The question is which biaxial strain in the (100) plane brings the density of HfTi7N8 (P2/m) to 7.026 g/cm³, within 0.007 g/cm³. Calculations with LDA in SIESTA 5.4.2 answer it. The available settings are -1.5, -1, -0.5 and 0 %. No others can be run.

At 0 %, the first result is 6.884 g/cm³. So far the result is too low. Since stretching a crystal usually lowers its density, the next setting is −1 %. It gave 6.980 g/cm³. The linear estimate from the last two runs is about −1.48 %. The closest setting on offer is −1.5 %. The result is 7.028 g/cm³. The value falls inside the tolerance. The search took three runs in all.